## Picking a crystal from the films that contain oxygen by its electron affinity

Question for this entry: which of the 13 films that contain oxygen reaches an electron affinity of 4.525 eV (within 0.100 eV)? Each candidate gets its own PBE+D3 calculation in GPAW. I used structures relaxed beforehand with PBEsol.

I collected the band gap of the candidates from earlier calculations:

| candidate | crystal structure | film | band gap (eV) |
|---|---|---|---|
| SiO2(001) | P4_12_12 | 7.0 Å | 4.0 |
| Al3Cu2AgO6(100) | C2/m | 12.9 Å | 0.4 |
| Li2AlGaO4(010) | C2/m | 7.1 Å | 2.7 |
| Lu2O3(0001) | P-3m1 | 16.9 Å | 3.9 |
| BiAsO4(001) | I4_1/a | 5.8 Å | 2.6 |
| Sn3PbO8(100) | Cmmm | 6.8 Å | 1.0 |
| Cd2H2BrClO2(11-20) | P3m1 | 9.2 Å | 2.7 |
| CdO(110) | zinc blende | 5.4 Å | 0.8 |
| BeO(001) | P4_2/mnm | 9.4 Å | 5.4 |
| Ga2O3(100) | C2/m | 17.9 Å | 2.3 |
| SnSiO4(100) | Pmn2_1 | 8.9 Å | 0.6 |
| GeTe2O6(010) | P2_1/c | 10.3 Å | 2.4 |
| Bi2SeO2(101) | I4/mmm | 11.1 Å | 1.4 |

For films that contain oxygen, earlier results suggest that when the band gap is larger, the electron affinity is mostly smaller. That guides my next pick.

Starting with Sn3PbO8(100), I get an electron affinity of 6.529 eV.

That is too high, so next is a crystal with a larger band gap: Li2AlGaO4(010), at 2.7 eV. It gives 3.091 eV.

Linear estimate: band gap about 2.0 eV. Nearest remaining: Ga2O3(100), 2.3 eV. Result: 4.735 eV.

The last two results point, along a straight line, to a band gap near 2.4 eV. I ran GeTe2O6(010), whose band gap is 2.4 eV, and got 4.059 eV.

I am closing this search without a match. Going by the results so far and the rule I used to pick candidates, the crystal I want should have a band gap between 2.3 eV and 2.4 eV, but none of the untried candidates falls in that range. The closest I got, after four runs, was 4.735 eV, for Ga2O3(100).